For BaMnSb2 (I4/mmm), we search for the pressure that brings the volume per atom to 28.34 Å³, accepting any result within 0.10 Å³. All runs use WC in SIESTA. Runs are available at 0, 1, 2, 3 and 4 GPa and at no other settings.

At 0 GPa, the starting point, the calculation yields 29.03 Å³. The value obtained so far is too high. Since pressure lowers the volume per atom, the next run uses 1 GPa, which gives 28.40 Å³. This is within the tolerance, so the search is complete.